This search fixes the pressure for which TiN (rock salt) reaches a change in volume per atom of -1.34 %, give or take 0.20 %. Calculations: r2SCAN, VASP. We can run the calculations only at 2.5, 5, 7.5 and 10 GPa.

We begin with 7.5 GPa, which yields -2.38 %.

That is too low, and one run does not show which way to go. A second run at 5 GPa gives -1.62 %.

The value moves toward the target but does not reach it, so we go further to 2.5 GPa: -0.83 %.

Neither 2.5 GPa nor 5 GPa gives a result within the tolerance of the target value, although -1.34 % lies between them and the two settings are neighbours. 5 GPa is closer, at -1.62 %. Drawing a straight line between the two results, the target falls at about 4.1 GPa.

Here are the runs from this entry, in the order they ran.

| pressure (GPa) | change in volume (%) |
|---|---|
| 7.5 | -2.38 |
| 5 | -1.62 |
| 2.5 | -0.83 |